The question is which thickness of a film with (100) faces gives Mg2SnO4 (Pbam) a band gap of 1.657 eV, allowing a deviation of 0.007 eV. I answer it with SIESTA, at the PBEsol+D3 level. The structures used here had been relaxed beforehand with PBE, not with the method of the calculations themselves. For this question I am restricted to runs at 5.2, 7.8, 10.4 and 13 Å.

A first calculation at 7.8 Å yields 1.671 eV.

The value is above the target. A single run does not tell me the direction, so I try 5.2 Å next and get 2.065 eV.

Since the last step led away from the target, the next run is at 10.4 Å, on the other side. It gives 1.654 eV.

The result falls inside the tolerance, and I stop the search at this point.